A crystal with the wanted electron affinity among films with (001) faces that contain oxygen

The task is to find, among 13 films with (001) faces that contain oxygen, one whose electron affinity is 3.6 eV, within 0.2 eV. I calculate candidates one by one with r2SCAN in VASP. Before these calculations, PBEsol serves to relax the crystal structures.

We already have the band gap for every candidate from earlier calculations. They are:

<table>
<tr><th>candidate</th><th>crystal structure</th><th>film</th><th>band gap (eV)</th></tr>
<tr><td>HfO2(001)</td><td>P2_1/c</td><td>10.3 Å</td><td>4.269</td></tr>
<tr><td>AlNO4(001)</td><td>P2_1</td><td>7.9 Å</td><td>2.102</td></tr>
<tr><td>Zr3Hf2O10(001)</td><td>–</td><td>8 Å, Hf at the surface</td><td>3.742</td></tr>
<tr><td>Ti3S2O4(001)</td><td>–</td><td>7 Å, S at the surface</td><td>1.323</td></tr>
<tr><td>NbGaO4(001)</td><td>C2/m</td><td>6.3 Å</td><td>4.204</td></tr>
<tr><td>LiGaO2(001)</td><td>I4_1/amd</td><td>10.7 Å</td><td>2.167</td></tr>
<tr><td>MgO(001)</td><td>rock salt</td><td>16.8 Å</td><td>4.346</td></tr>
<tr><td>Mg3Zn2O5(001)</td><td>Immm</td><td>7.5 Å</td><td>1.436</td></tr>
<tr><td>NbInO4(001)</td><td>P2/c</td><td>5.1 Å</td><td>3.159</td></tr>
<tr><td>AlPO4(001)</td><td>P2_1</td><td>4.5 Å</td><td>6.396</td></tr>
<tr><td>TeO2(001)</td><td>P4_12_12</td><td>9.3 Å</td><td>2.670</td></tr>
<tr><td>SiGeN2O(001)</td><td>P2_1</td><td>9.6 Å</td><td>3.185</td></tr>
<tr><td>GeSnO4(001)</td><td>P-42_1m</td><td>18.3 Å</td><td>0.563</td></tr>
</table>

Earlier results for films with (001) faces that contain oxygen show that those with a larger band gap mostly have a smaller electron affinity, and I use that to guide the choice.

For TeO2(001), the first candidate, the electron affinity comes out at 2.8 eV. The value is too low. Next is AlNO4(001), with a smaller band gap of 2.102 eV, and it gives 6.5 eV. A straight line through the last two results puts the target at a band gap of about 2.547 eV. Of the crystals left, LiGaO2(001) comes nearest (2.167 eV), and it gives 3.7 eV. It falls within the tolerance, so this crystal is the one, found after three runs.